At which strain along [0001] under uniaxial stress does the minimum direct gap of Mg3GaInO6 (R3m) come to 2.317 eV, within 0.007 eV? This is determined here by calculations with PBE, carried out in SIESTA. The geometries of the crystals come from an earlier relaxation with PBEsol. Only the settings -4.5, -3, -1.5 and 0 % were available for the runs.

We start at -3 %, where the calculation yields 2.255 eV. The value is below the target. Since one run alone does not indicate the direction, a second calculation follows at 0 %, yielding 2.321 eV. The result lies within the tolerance, and the search is complete after two runs.